At what share of V replaced by Ta does the lattice parameter c of VCo2Ni (R-3m) come to 18.528 Å, give or take 0.030 Å? This search answers the question with PBEsol calculations run in VASP. Runs are available at 0, 33.3, 66.7 and 100 % and at no other settings.

At 0 %, the starting point, the calculation yields 17.937 Å. With the starting setting at the edge of what is available and its result below the target, the search can only proceed in one direction. It moves to 33.3 %, where the calculation returns 18.178 Å.

Drawing a straight line through the last two points puts the target near 82 %. We run the closest available setting, 66.7 %, and obtain 18.356 Å. The linear estimate from the last two runs is about 99 %. The nearest setting we can use is 100 %, and it gives 18.517 Å. That is within the tolerance, and the search stops here, after four runs in total.